The question addressed is which biaxial strain in the (10-10) plane brings the density of AlB4N5 (R3m) to 3.483 g/cm³, within 0.010 g/cm³. Answers are obtained from PET-MAD-S 1.6 calculations carried out in UPET. Calculations are available only at the following settings: -2, -1, 0, +1 and +2 %.

The initial setting is 0 %. This gives 3.446 g/cm³.

So far the value is too low. It is known that stretching a crystal usually lowers its density. The search therefore moves to -1 %, and the result is 3.503 g/cm³.

The search ends without a setting that satisfies the tolerance. Between the neighbouring settings -1 % and 0 % the result passes the target of 3.483 g/cm³, but neither is close enough. The best available is -1 %, at 3.503 g/cm³. Linear interpolation places the target at about -0.6 %.